## Search among crystals of space group Cm for a specified maximum zone-centre phonon frequency without LO shift

Using MACE with MACE-MPA-0, 13 crystals of space group Cm are screened one at a time for a maximum zone-centre phonon frequency without LO shift of 593.5 cm⁻¹, within 10.0 cm⁻¹. For each candidate, the mean nearest-neighbour distance is already known from earlier calculations:

```
candidate    mean nearest-neighbour distance (Å)
NiCu4Ag                                     2.56
LuIn3O6                                     2.12
Co2NiCu                                     2.47
MgAu2SiSe3S                                 2.33
ZrTiCu2                                     2.62
GeBi2Te2S2                                  2.67
Zr3Ti3WN7                                   2.14
Al4Rh3                                      2.50
Al5InAs3P3                                  2.42
Na2IBrO6                                    1.85
Al5CoPt                                     2.54
HfTi3VN5                                    2.09
Zn3Sn2Se4S                                  2.54
```

Guided by earlier results for crystals of space group Cm, where a larger mean nearest-neighbour distance mostly came with a lower maximum zone-centre phonon frequency without LO shift, the search picks candidates accordingly. A first calculation for GeBi2Te2S2 returns 266.6 cm⁻¹. Too low. Moving to a smaller mean nearest-neighbour distance, the next candidate is Zr3Ti3WN7 (2.14 Å), which gives 518.4 cm⁻¹. With the result too low, the search moves to HfTi3VN5, whose mean nearest-neighbour distance is 2.09 Å, a smaller value. It yields 592.1 cm⁻¹. Result within tolerance: HfTi3VN5, with 592.1 cm⁻¹. Runs made: three runs.